The search described here concerns the biaxial strain in the (0001) plane at which the minimum direct gap of SiC (wurtzite) attains 5.10 eV, allowing a deviation of 0.03 eV. It relies on calculations with GLLB-SC, run in GPAW 26.7.0. The atomic positions and cell shapes were taken from earlier relaxations carried out with PBEsol. The set of permitted settings comprises -1.5, 0, +1.5 and +3 % and nothing beyond these.

The first run, at 0 %, gives 5.50 eV. The value exceeds the target, but one run gives no indication of the direction to take. A second run at −1.5 % gives 5.63 eV.

The previous run departed further from the target. The search accordingly continues at +1.5 %, in the opposite direction, and returns 5.35 eV. A straight line fitted to the last two values meets the target at approximately +4.2 %. The run at +3 %, the setting closest to this estimate, returns 5.09 eV. With this result the target of 5.10 eV is met within the tolerance, and the search is complete.